The task is to find, among 11 crystals of four elements, a crystal whose Debye temperature is 433.8 K, within 10.0 K. Each candidate is calculated in turn with CHGNet 0.3.0 as implemented in the chgnet package. Earlier calculations provide the volume per atom for every candidate. These values are collected below.

```
candidate           volume per atom (Å³)
AlGaIn2N4 (Pm)                    13.354
Mn2SeSO8 (Amm2)                   13.283
Ca2ScVO6 (P2_1/c)                 11.921
Hf2TiNbO8 (P2)                    13.466
Ti2NbVO8 (Immm)                   11.141
FeRuBi2O6 (R3)                    13.075
La2TiFeO6 (P4/mmm)                12.408
Ti3WPb3O12 (R3)                   18.381
MgCdCu4O6 (Cm)                    12.516
HfTi2NbO8 (C2/m)                  11.633
ZnSnPF (P4/mmm)                   19.127
```

In crystals of four elements, as earlier results show, those with a larger volume per atom mostly have a lower Debye temperature. The search is directed accordingly. We start with Mn2SeSO8, which gives 319.7 K. Since the result is too low, the next candidate should have a smaller volume per atom. We choose Ti2NbVO8, with 11.141 Å³, and obtain 541.1 K. The last two results define a straight line that reaches the target at a volume per atom of about 12.179 Å³. The nearest candidate still available is La2TiFeO6, with 12.408 Å³, and its result is 436.9 K. This value agrees with the target of 433.8 K within the tolerance, so this crystal is the one looked for.